Searching among crystals of space group Imm2 for a chosen bulk modulus

This search runs through 9 crystals of space group Imm2, one calculation at a time, until one has a bulk modulus of 133 GPa, within 2 GPa. All calculations use rigid-ion Morse in LAMMPS.

The table below gives the volume per atom for each candidate, taken from earlier calculations.

| candidate | volume per atom (Å³) |
|---|---|
| MgCo2O3 | 12.05 |
| Si3Ge2O10 | 23.81 |
| Mg2Zn3O5 | 11.84 |
| MgSc2ZnAl2O8 | 10.72 |
| Zn2NiO3 | 11.73 |
| MgZn6O7 | 11.72 |
| Mg4Zn3O7 | 9.32 |
| CaZn6O7 | 12.36 |
| Mg2Zn2SiGeO8 | 9.88 |

The choice of candidates is guided by what earlier results show for crystals of space group Imm2: a larger volume per atom usually comes with a lower bulk modulus.

We start with Mg2Zn3O5. Its bulk modulus is 139 GPa. The last result lies above the target, which calls for a larger volume per atom. The candidate CaZn6O7, at 12.36 Å³, yields 133 GPa. This result is within the tolerance, and so this crystal is the answer to the search.